**Search over biaxial strain in the (010) plane for the in-plane stress of Ge2SnO6 (C2)**

The biaxial strain in the (010) plane at which Ge2SnO6 (C2) has an in-plane stress of -1.590 GPa (tolerance 0.100 GPa) is determined from a series of PBEsol calculations with GPAW 26.7.0. Calculations are available only at -2, -1, +1 and +2 %.

An initial calculation at +1 % gives 0.681 GPa. It is known that more stretching needs more tensile stress. As the value so far is too high, the search continued with -2 %. The result was -1.548 GPa. This satisfies the tolerance for the target value -1.590 GPa, and the search ends after two runs.